The task is to find the share of Si replaced by Ge that brings the volume per atom of Si3N4 (Fd-3m) to 8.80 Å³, within 0.09 Å³. Each run uses MACE-MPA-0 in MACE. Runs are possible at 0, 16.7, 66.7, 83.3 and 100 % only.

At 66.7 %, the first calculation gives 9.53 Å³.
This is above the target. One run does not show which way to move, so a second run follows at 16.7 %. It gives 8.74 Å³.
The value falls within the tolerance of the target, which ends the search.